# Screening crystals of space group P4/nmm that contain selenium by maximum zone-centre phonon frequency without LO shift

Target: a maximum zone-centre phonon frequency without LO shift of 233 cm⁻¹, give or take 8 cm⁻¹. Candidates: 14 crystals of space group P4/nmm that contain selenium. Method: PET-OMAD-S in UPET 0.3.1, one crystal per run.

Known beforehand, the mean atomic mass of the candidates:

| candidate | mean atomic mass (u) |
|---|---|
| HfSnSe | 125 |
| SnPbSe2 | 121 |
| TiSiSe | 52 |
| WSe3 | 105 |
| CsLiSe | 73 |
| CuAgSe | 83 |
| HfSiSe | 95 |
| SrCuSeF | 62 |
| SiSnSe | 75 |
| KLiSe | 42 |
| HfGeSe | 110 |
| ZrSiSe | 66 |
| RbLiSe | 57 |
| NaLiSe | 36 |

Earlier results on crystals of space group P4/nmm that contain selenium link the two properties. Where the mean atomic mass is higher, the maximum zone-centre phonon frequency without LO shift is mostly lower, and this guides which candidate to try. The first run, for RbLiSe, gives 347 cm⁻¹. Too high, so we go to a higher mean atomic mass: HfSiSe (95 u), which gives 332 cm⁻¹. Too high. So next a crystal with a higher mean atomic mass: HfSnSe, whose mean atomic mass is 125 u. It gives 230 cm⁻¹. So this is the crystal we were looking for.